Screening sulfur vacancies for a target defect formation energy

The aim is to find which of 14 sulfur vacancies has a defect formation energy of 2.23 eV, within 0.08 eV. The defect formation energy is calculated with rev-vdW-DF2 in VASP, one candidate at a time.

For each candidate, the maximum shift of a host atom has been computed before. The following table lists these values.

| candidate | crystal structure | defect | max. shift of a host atom (Å) |
|---|---|---|---|
| Ti2SeSO | P-6m2 | S vacancy (6-fold site), cell of 29 atoms | 0.09 |
| TaReMo2S8 | Pmm2 | S vacancy (site 2 of 4), cell of 23 atoms | 0.05 |
| TaWS4 | P-6m2 | S vacancy (next to 3 Ta), cell of 23 atoms | 0.32 |
| ZrHfS4 | P-3m1 | S vacancy (next to 3 Zr), cell of 23 atoms | 0.07 |
| WMo3Te4S4 | Pm | S vacancy (site 1 of 4), cell of 23 atoms | 0.13 |
| Hf3TiS8 | P2/m | S vacancy (site 2 of 3), cell of 23 atoms | 0.37 |
| Mo4Se5S3 | P3m1 | S vacancy (site 3 of 3), cell of 35 atoms | 0.10 |
| WMo3Se4S4 | Pm | S vacancy (site 4 of 4), cell of 23 atoms | 0.04 |
| MoSnS4 | P-6m2 | S vacancy (next to 3 Mo), +2.4% biaxial strain in the (0001) plane, cell of 23 atoms | 0.31 |
| GeSnSeS | Pm | S vacancy (next to 3 Sn), cell of 31 atoms | 0.44 |
| Hf2Se3S | P3m1 | S vacancy, cell of 23 atoms | 0.08 |
| Ge2TeS | R3m | S vacancy, cell of 27 atoms | 0.09 |
| W3MoSe5S3 | P3m1 | S vacancy (site 3 of 3), cell of 35 atoms | 0.05 |
| HfTiSe2S2 | Pm | S vacancy (next to 1 Hf and 2 Ti), cell of 23 atoms | 0.39 |

Earlier results for sulfur vacancies show that those with a larger maximum shift of a host atom mostly have a lower defect formation energy. This trend guides the choice of the next candidate.

We begin with the S vacancy in HfTiSe2S2, for which the calculation gives 2.59 eV. To bring the value down toward the target, we move to a larger maximum shift of a host atom with the S vacancy in GeSnSeS, whose maximum shift of a host atom is 0.44 Å. Its result is 2.23 eV. This crystal meets the requirement, and the search is complete after two runs.